Goal: find, among 9 crystals that contain nickel, one with a density of states near the Fermi level of 0.649 states/eV per atom (±0.020 states/eV per atom). Each candidate is calculated in turn with SCAN+rVV10 in VASP. The structures were relaxed with r2SCAN beforehand.

The table gives the mean atomic mass, known beforehand for all candidates.

| candidate | mean atomic mass (u) |
|---|---|
| Al2Ni5Pt (I4/mmm) | 67.81 |
| GaNi5P (P4/mmm) | 56.31 |
| Ni3Sn (I4/mmm) | 73.70 |
| Ni2PtSi4 (R-3m) | 60.69 |
| CaNiGe (P4/nmm) | 57.13 |
| Nb2NiPt (P2/m) | 109.90 |
| NiAuSn (I4/mmm) | 124.79 |
| Ni3Si (Cu3Au type) | 51.04 |
| Al2Ni5Pd (I4/mmm) | 56.73 |

Among crystals that contain nickel, those with a higher mean atomic mass have mostly had a higher density of states near the Fermi level in earlier results. That guides which candidate to try.

First up: Ni3Si, giving 0.542 states/eV per atom. Too low. A higher mean atomic mass should help, so the next candidate is Ni2PtSi4, with a mean atomic mass of 60.69 u. It gives 0.255 states/eV per atom. The result of Ni2PtSi4 moved away from the target, so the mean atomic mass is only part of the picture. As the value fell short of the target, NiAuSn, whose mean atomic mass is higher at 124.79 u, was calculated next and gave 0.660 states/eV per atom. So this one matches 0.649 states/eV per atom, and the search ends here.